The biaxial strain in the (001) plane at which DyPtBi (half-Heusler) has a density of 12.37 g/cm³ (tolerance 0.01 g/cm³) is determined from a series of PET-OMat-S calculations with UPET. Calculations are available only at -1, -0.5, 0, +0.5 and +1 %.

The search begins at −1 % with a result of 12.44 g/cm³. It is known that stretching a crystal usually lowers its density. As the value so far is too high, the search continued with −0.5 %. The result was 12.37 g/cm³. This is within the tolerance of the target, and the search ends.